Goal: find, among 13 crystals of space group Imm2, a crystal whose longitudinal speed of sound is within 0.1 km/s of 4.9 km/s. The longitudinal speed of sound of each candidate is calculated separately with PET-OMat-S in UPET.

The following table gives the known mean atomic mass of every candidate.

```
candidate    mean atomic mass (u)
GaIn2SbP2                      81
AlIn2As2N                      70
Ga2In3Sb4As                   105
Eu2MnCrSb4                    112
Si2Ge7Sn                       68
LaCeAl2Si2                     65
HfTiVN3                        53
Cd3SeS2                        80
B3P2N                          18
GaIn2SbN2                      75
TiWO4                          49
Ti3MoN2                        45
Cd5Se4S                        91
```

Within crystals of space group Imm2, earlier results link a higher mean atomic mass to a lower longitudinal speed of sound in most cases. Candidates are chosen with this in mind.

The search begins with GaIn2SbP2, which gives 4.4 km/s.

The result falls short of the target. Moving to a lower mean atomic mass, we take Cd3SeS2 (80 u), which gives 3.9 km/s.

For Cd3SeS2, the rule of thumb fails: the result moved away from the target. The mean atomic mass alone does not settle the matter, so the search goes on. Since the value is below the target, the next candidate has a lower mean atomic mass: AlIn2As2N at 70 u, giving 4.1 km/s.

Below target, so the search moves to LaCeAl2Si2, with a lower mean atomic mass (65 u), and obtains 5.5 km/s.

Too high. Next is Si2Ge7Sn, whose mean atomic mass is higher at 68 u. Result: 4.9 km/s.

This crystal meets the target of 4.9 km/s, and the search stops here.